A target band gap among crystals that contain indium

Which of 10 crystals that contain indium has a band gap of 4.60 eV? A deviation of up to 0.10 eV is accepted. The band gap is computed with PBEsol0 in VASP 6.6.1, for one crystal after another. PBEsol was used for an earlier relaxation of the crystal structures. Each candidate's mean atomic mass is available before the search starts. The values are as follows.

```
candidate    structure  mean atomic mass (u)
ScGaIn2O6           R3                 44.03
ScInSe3       P6_3/mmc                 79.34
YScInN3           Imm2                 48.45
AlIn2BP4            Cm                 48.92
ScGaIn2N4        P-42m                 50.04
Al2GaIn3Sb6      P-4m2                 99.89
Al7InSb7As          Cm                 76.93
GaInO3             R32                 46.51
InN           wurtzite                 64.41
GaInO3             R3c                 46.51
```

The choice of candidates is guided by earlier results for crystals that contain indium. In these, the band gap is mostly smaller when the mean atomic mass is higher. Candidate one is Al2GaIn3Sb6. It yields 1.63 eV. The result lies below the target. The search moves to a lower mean atomic mass. The next candidate is ScGaIn2N4, with 50.04 u. It yields 3.07 eV. This result is too low. The next candidate therefore has a lower mean atomic mass. It is ScGaIn2O6, with a mean atomic mass of 44.03 u. Its result is 4.62 eV. The target of 4.60 eV is met by this crystal. The search stops after three runs.